The question is at which strain along [0001] under uniaxial stress the minimum direct gap of Cs2O (R-3m) reaches 0.95 eV, within 0.01 eV. I approached it with PBE calculations in the unnamed plane-wave code. Calculations can only be run at the following settings: -2, -1, 0, +1 and +2 %.

At 0 %, the calculation gives 1.00 eV. Because the result is too high and the trend is not yet known, I ran a second calculation at −2 %. The result was 1.05 eV. Drawing a straight line through the two most recent points puts the target near +2.0 %, so the next run is at +2 %, the closest setting available, and it yields 0.95 eV. This agrees with 0.95 eV within the tolerance, so no further runs are needed.